**Finding the biaxial strain in the (001) plane that gives GeSnC14 (P-4m2) a chosen in-plane stress**

In this search, the setting that changes is the biaxial strain in the (001) plane, and the goal is an in-plane stress of -7.342 GPa for GeSnC14 (P-4m2), within 0.700 GPa. All runs use LDA in CP2K. The calculations can only be carried out at a fixed set of settings, namely -1, -0.5, +0.5 and +1 %.

A first calculation at +0.5 % yields 3.680 GPa. With the current result too high, physics offers a clear hint: more stretching needs more tensile stress. Following that hint, the search moves to -0.5 %, which gives -3.808 GPa. If the result changed in a straight line, the target would lie at about -0.97 %. The run at -1 %, the nearest available setting, gives -7.749 GPa. This result is within the tolerance, which brings the search to an end.